Looking through crystals of four elements for a given maximum zone-centre phonon frequency without LO shift

We're looking among 9 crystals of four elements for one with a maximum zone-centre phonon frequency without LO shift of 283.1 cm⁻¹, give or take 20.0 cm⁻¹. Each candidate is calculated with PBE in the unnamed plane-wave code, one after the other. The mean atomic mass of every candidate is known in advance, so here it is.

```
candidate    structure  mean atomic mass (u)
Y2Sc3GaN6           R3                    39
Zn2GeSnO6           R3                    42
Na2MgC2O6          R-3                    17
KLiPdBr4          Pmmm                    67
GaCuAsCl    I2_12_12_1                    61
LaTiAl2O6          R32                    34
GaIn2BiSb2          Cm                   125
LiInTeO           Pmm2                    66
CoCuSbP           P3m1                    69
```

So for crystals of four elements, the earlier results suggest a rule: when the mean atomic mass is higher, the maximum zone-centre phonon frequency without LO shift is mostly lower. We use that to pick candidates.

1. The first candidate is LaTiAl2O6, which gives 743.9 cm⁻¹.
2. Since that's too high, we look for a higher mean atomic mass. For CoCuSbP the mean atomic mass is 69 u, and the result is 288.0 cm⁻¹.

Since the result is within the tolerance of the target value, this is the crystal we wanted.